### Finding a crystal with a chosen transverse speed of sound among crystals that contain gallium

To find which of 11 crystals that contain gallium has a transverse speed of sound of 2.215 km/s within 0.040 km/s, I calculated the transverse speed of sound for one candidate at a time with PBE in VASP. Earlier calculations give the following mean nearest-neighbour distances for the candidates:

| candidate | structure | mean nearest-neighbour distance (Å) |
|---|---|---|
| Ga4SbAsP2 | Pmm2 | 2.455 |
| AlGaSbAs | P3m1 | 2.556 |
| AlGaInSb3 | P3m1 | 2.722 |
| Al2GaSb2As | Imm2 | 2.562 |
| AlGa3Sb4 | P-4m2 | 2.692 |
| AlGa2As3 | P3m1 | 2.484 |
| GaAlAs2 | P3m1 | 2.482 |
| Cs2NaGaF6 | Fm-3m | 2.243 |
| Ga2HgTe4 | I-4 | 2.704 |
| GaP | R-3m | 2.309 |
| Ga4As3P | P-43m | 2.438 |

A rule of thumb from earlier work on crystals that contain gallium: where the mean nearest-neighbour distance is larger, the transverse speed of sound is mostly lower. This guides the choice here. First up is GaP, with a transverse speed of sound of 3.544 km/s. Too high. A larger mean nearest-neighbour distance should help, so AlGa3Sb4 is next, with a mean nearest-neighbour distance of 2.692 Å, and it gives 2.370 km/s. That is too high, so the next candidate should have a larger mean nearest-neighbour distance: AlGaInSb3, with 2.722 Å. It gives 2.188 km/s. AlGaInSb3 meets the target with 2.188 km/s, after three runs.